At what pressure does NbN (rock salt) get a mean nearest-neighbour distance of 2.2202 Å, within 0.0010 Å? Calculations with PET-OMat-S in UPET 0.3.1 answer that. The available runs are at 0, 2.5, 5, 7.5 and 10 GPa, and computing at any other setting was not possible.

The first run, at 5 GPa, gives 2.2144 Å. The value so far is too low. Since pressure usually brings the atoms closer together, the next setting to try is 0 GPa, which gave 2.2276 Å. Based on a straight line through the previous two runs, about 2.8 GPa should do it. Running at 2.5 GPa, the nearest option, gives 2.2207 Å. With that, the target is met within tolerance and no further runs are needed.